Among 9 crystals that contain lithium, a crystal with a longitudinal speed of sound of 4.506 km/s, to within 0.100 km/s, was sought. Candidates were calculated one after another with MACE-MPA-0, using MACE.

For each candidate, the mean nearest-neighbour distance obtained in earlier calculations is listed in the table that follows.

```
candidate            mean nearest-neighbour distance (Å)
NaLiNbSbS6 (R3)                                    2.493
Li4SnO4 (Cmcm)                                     1.977
Li2O (antifluorite)                                2.019
LiHg (CsCl type)                                   2.885
Li2CdSi2Sn (R3m)                                   2.632
Na7LiB4O10 (P1)                                    1.713
LiTaRu2 (Heusler)                                  2.653
LiSbO2 (R-3m)                                      2.350
NaLi5MnCl8 (Immm)                                  2.581
```

The choice of candidates was guided by earlier results for crystals that contain lithium, in which the longitudinal speed of sound was mostly lower where the mean nearest-neighbour distance was larger.

1. For LiHg, the first candidate, the calculated longitudinal speed of sound was 2.386 km/s.
2. The value lay below the target, so the search moved to a smaller mean nearest-neighbour distance. For NaLiNbSbS6, with 2.493 Å, the calculation gave 3.689 km/s.
3. A linear estimate based on the last two results gave a mean nearest-neighbour distance of about 2.247 Å. The candidate LiSbO2, with 2.350 Å, was closest and resulted in 4.487 km/s.

This crystal matched the target of 4.506 km/s, and the search ended after three runs.